### Tuning the volume per atom of MgHgF4 (Cmmm) through the biaxial strain in the (100) plane

The aim of this part of the work was to locate the biaxial strain in the (100) plane for which the volume per atom of MgHgF4 (Cmmm) equals 14.20 Å³ within a tolerance of 0.03 Å³. The calculations were carried out with PBE in VASP. Since runs are possible only at -1.6, -0.8, 0, +0.8 and +1.6 %, the answer is restricted to these values.

At 0 %, the initial run gives 14.38 Å³.

It is known that stretching a crystal usually gives it more volume. As the current result was too high, this pointed to -0.8 % as the next setting, and the run there gave 14.22 Å³. This is close enough to the target of 14.20 Å³ to fall within the tolerance, which ended the search.